Which of 9 crystals that contain iridium has a formation energy of 0.088 eV/atom, within 0.020 eV/atom? The formation energy is calculated for one candidate at a time with PBEsol in GPAW. Earlier calculations give the mean nearest-neighbour distance of every candidate. These values are collected in the following table.

| candidate | structure | mean nearest-neighbour distance (Å) |
|---|---|---|
| Al9CuAgIr | P4mm | 2.73 |
| Al3Cu3Ir2 | P-6m2 | 2.44 |
| TiIrO4 | Cmmm | 1.97 |
| YIr5 | P6/mmm | 2.68 |
| Ir3Se8 | R-3 | 2.47 |
| LiAuIr | Imma | 2.68 |
| TiIrSi2 | Pmc2_1 | 2.40 |
| Ta2Co5Ir | Amm2 | 2.49 |
| NiIr5 | P-6m2 | 2.63 |

Earlier work on crystals that contain iridium shows a common tendency. Those with the larger mean nearest-neighbour distance mostly also have the higher formation energy. The next candidate is chosen with this in mind.

A first calculation for Al3Cu3Ir2 gives a formation energy of -0.302 eV/atom. This is too low, so a crystal with a larger mean nearest-neighbour distance comes next. It is NiIr5, with a mean nearest-neighbour distance of 2.63 Å, and it gives 0.082 eV/atom. The result falls within the tolerance around the target. This crystal is therefore the one looked for, found after two runs.